In this example we want to find the thickness of a film with (11-20) faces at which the electron affinity of GaBAs2 (R3m) comes to 4.38 eV, within 0.01 eV. We answer this with calculations using PBE in GPAW. Only 3.7, 7.5, 11.2 and 14.9 Å are available as settings for the runs, and any answer must be chosen from among them.

To get started, we calculate at 7.5 Å and obtain 4.34 eV.

That lies below the target, and one run alone cannot tell us the direction. A second run at 11.2 Å gives 4.38 eV.

This is close enough to 4.38 eV to count as a match, so no further runs are needed. In total we made two runs.